**Locating a prescribed volume per atom within crystals that contain hydrogen**

This search runs through 16 crystals that contain hydrogen one at a time, calculating the volume per atom with PBE in the unnamed plane-wave code, until one gives 9.08 Å³ within 1.00 Å³.

The mean atomic mass of every candidate is already known and is listed below.

\begin{tabular}{lr}
\hline
candidate & mean atomic mass (u) \\
\hline
NaH2 (P-6m2) & 8.3 \\
BaH (rock salt) & 69.2 \\
Zn3BH3 (P-6m2) & 30.0 \\
H3C2 (R-3m) & 5.4 \\
Rb3H2 (R-3c) & 51.7 \\
BaHF (P4/nmm) & 52.4 \\
AlH5 (Amm2) & 5.3 \\
Hf5H2 (P-3m1) & 127.8 \\
BaH4 (R-3m) & 28.3 \\
MoH6 (P4/mmm) & 14.6 \\
Li3H2 (C2/m) & 4.6 \\
Cu2H3 (Pm-3m) & 26.0 \\
BeH2 (P4/mmm) & 3.7 \\
Cs2H (P6/mmm) & 88.9 \\
LiH5 (P-6m2) & 2.0 \\
MgH4 (I-4m2) & 5.7 \\
\hline
\end{tabular}

Earlier results for crystals that contain hydrogen show that those with a higher mean atomic mass mostly have a larger volume per atom. This guides the choice of candidates. For Rb3H2, the first candidate, the volume per atom is 36.87 Å³. This is too high, so the next candidate has a lower mean atomic mass: LiH5, with 2.0 u. It gives 4.99 Å³. By a linear estimate, the target corresponds to a mean atomic mass of about 8.4 u. Among the remaining crystals, NaH2 at 8.3 u is closest. It gives 13.08 Å³. Above target, so the next candidate is BeH2, with a lower mean atomic mass of 3.7 u. It gives 8.90 Å³. With this result inside the tolerance, the crystal is identified and the search is complete after four runs.